I looked for the share of Se replaced by S at which the band gap of SiSe2 (Ibam) hits 2.10 eV (tolerance 0.05 eV), using PBE+D3(BJ) in SIESTA 5.4.2. Runs are only available at 0, 25, 50, 75 and 100 %.

The first run, at 0 %, gives 1.63 eV. Since the starting run used an extreme setting and fell short, everything left lies on one side of it. 25 % is next and gives 1.83 eV. Drawing a straight line through the last two results gives about 59 %. At 50 %, the closest setting, the result is 2.07 eV. That is close enough, so the search stops after three runs.